# Selection of a crystal from crystals of the CsCl type for a set longitudinal speed of sound

The question addressed was which of 10 crystals of the CsCl type would have a longitudinal speed of sound of 4.392 km/s with a tolerance of 0.100 km/s. Calculations with r2SCAN in GPAW were performed on one candidate at a time.

For each candidate, the mean nearest-neighbour distance obtained in earlier calculations is listed in the table that follows.

```
candidate	mean nearest-neighbour distance (Å)
AlPd	2.648
LiMg	2.977
InPd	2.831
TiRu	2.659
MgRh	2.685
CsAu	3.711
GaRu	2.599
MgAu	2.839
YCd	3.232
FeCo	2.463
```

The choice of candidates was guided by earlier results for crystals of the CsCl type, in which the longitudinal speed of sound was mostly lower where the mean nearest-neighbour distance was larger. The first calculation, for TiRu, yielded 6.731 km/s. The value lay above the target, so the search moved to a larger mean nearest-neighbour distance. For YCd, with 3.232 Å, the calculation gave 4.043 km/s. Being too low, the result led to the choice of LiMg, a crystal with a smaller mean nearest-neighbour distance of 2.977 Å, which yielded 6.252 km/s. After three runs, the search was closed without a result. The rule that guided it, applied to the values already obtained, called for a mean nearest-neighbour distance between 2.977 Å and 3.232 Å. No candidate that remained untried fell within these bounds, and the nearest value found was 4.043 km/s, for YCd.